Among 11 crystals of space group P4mm, which has a band gap of 1.523 eV? We accept a deviation of 0.100 eV. The band gap comes from GLLB-SC calculations in GPAW, one candidate at a time. The structures were relaxed beforehand with rev-vdW-DF2. The candidates and their known mean atomic mass are as follows.

```json
[
  {"candidate": "SnPbO2", "mean atomic mass (u)": 89.48},
  {"candidate": "SnPb3O4", "mean atomic mass (u)": 100.54},
  {"candidate": "CdSnO2", "mean atomic mass (u)": 65.78},
  {"candidate": "ZnSnO2", "mean atomic mass (u)": 54.02},
  {"candidate": "ZnPbO2", "mean atomic mass (u)": 76.14},
  {"candidate": "SnPbSe2", "mean atomic mass (u)": 120.96},
  {"candidate": "PbTiO3", "mean atomic mass (u)": 60.61},
  {"candidate": "SnPb3S4", "mean atomic mass (u)": 108.57},
  {"candidate": "CaSnO2", "mean atomic mass (u)": 47.70},
  {"candidate": "SnPbO3", "mean atomic mass (u)": 74.78},
  {"candidate": "SnPb3Se4", "mean atomic mass (u)": 132.02}
]
```

Earlier results for crystals of space group P4mm link the two properties: a higher mean atomic mass usually means a smaller band gap. We use this to choose.

We start with ZnPbO2, which gives 3.188 eV. That is too high. So we take a crystal with a higher mean atomic mass: SnPb3Se4, at 132.02 u. It gives 0.601 eV. With a straight line through the last two results, we expect the target near a mean atomic mass of 112.10 u. We take SnPb3S4 (108.57 u) and get 1.184 eV. The last two results, joined by a straight line, point to a mean atomic mass of about 94.93 u. Nearest among the remaining crystals is SnPbO2, with 89.48 u. Its result is 1.556 eV. So this crystal is the one. The search took four runs.